Among 12 crystals of two elements, we look for a Fermi velocity of 4.760 ×10⁵ m/s, to within 0.300 ×10⁵ m/s, running PBEsol in GPAW for one candidate after another. Earlier calculations give the volume per atom of each candidate:

```
candidate	volume per atom (Å³)
CaHg (CsCl type)	25.906
AgMo3 (Cu3Au type)	15.353
ScSe (rock salt)	19.592
W2Mo (P-3m1)	15.575
TiGa3 (I4/mmm)	15.350
NbH (I4/mmm)	9.784
V3W (P4/mmm)	13.705
Ru3W (Pmmm)	13.954
NiCu (Pmmn)	10.881
AlGa (CsCl type)	17.351
Al2Pd (antifluorite)	17.065
Cs2Rb (Fmmm)	100.114
```

Guiding the choice is a trend from earlier results for crystals of two elements: those with a larger volume per atom mostly have a higher Fermi velocity.

1. First up: TiGa3, with a Fermi velocity of 5.552 ×10⁵ m/s.
2. Since the result exceeds the target, NbH follows, with a smaller volume per atom of 9.784 Å³, and yields 4.730 ×10⁵ m/s.

That matches the target of 4.760 ×10⁵ m/s, so this is the crystal the search was looking for. Total: two runs.